Which of 11 crystals of space group P4/mmm has an effective electron mass of 0.581 mₑ, to within 0.010 mₑ? The effective electron mass is calculated with PBEsol in VASP 6.6.1, one candidate at a time.

The following table lists the band gap of the candidates, as found in earlier calculations.

| candidate | band gap (eV) |
|---|---|
| Al7InN8 | 2.190 |
| AlPb2SbO6 | 1.021 |
| Mg2SeS | 2.121 |
| Sr2CaSn3O9 | 1.415 |
| SrZrAl2O6 | 1.723 |
| NaAgBr2 | 0.806 |
| Sr3Hf2SnO9 | 3.040 |
| KBr2Cl | 1.491 |
| GaPb2SbO6 | 0.651 |
| Na2CaZnF6 | 3.882 |
| InPb2SbO6 | 0.434 |

Among crystals of space group P4/mmm, a larger band gap has mostly gone with a larger effective electron mass in earlier results, and this guides which candidate to try. The search opens with Mg2SeS, which gives 0.312 mₑ. Too low, so a larger band gap is wanted. We take Na2CaZnF6 (3.882 eV), which yields 0.578 mₑ. This crystal is therefore the one we wanted, found after two runs.